**The biaxial strain in the (0001) plane at which TiTaNb2N4 (P3m1) attains a given density of states near the Fermi level**

The task is to find the biaxial strain in the (0001) plane that brings the density of states near the Fermi level of TiTaNb2N4 (P3m1) to 0.240 states/eV per atom, within 0.006 states/eV per atom, with PBEsol calculations in the unnamed code. Runs could be performed at -3, -1.5, 0, +1.5 and +3 % and at no other settings.

The initial run at +1.5 % yields 0.294 states/eV per atom. Since the value is too high and one run leaves the direction open, the next run is at 0 %, giving 0.263 states/eV per atom. Drawn through the last two runs, a straight line meets the target at about −1.1 %. The next run is at −1.5 %, the nearest setting, and gives 0.239 states/eV per atom. The search thus ends after three runs, the target of 0.240 states/eV per atom being met within the tolerance.